The aim here is to find the biaxial strain in the (0001) plane that gives Mg (hcp) a Fermi velocity of 9.96 ×10⁵ m/s, within 0.01 ×10⁵ m/s. All runs use PW91, in Quantum ESPRESSO. Values can be obtained at -2, -1, 0, +1 and +2 %, but not in between.

The search starts at 0 %. This gives 9.98 ×10⁵ m/s. This is above the target. A second run, at +2 %, is needed to find the direction. It gives 10.05 ×10⁵ m/s. A straight line through the last two points crosses the target at about -0.6 %. The run at -1 %, the nearest setting, gives 9.93 ×10⁵ m/s. The search ends without a match. -1 % and 0 % are adjacent settings, and their results bracket 9.96 ×10⁵ m/s. Neither is close enough. 0 % comes closest, at 9.98 ×10⁵ m/s. Between the two, a straight line crosses 9.96 ×10⁵ m/s at about -0.4 %.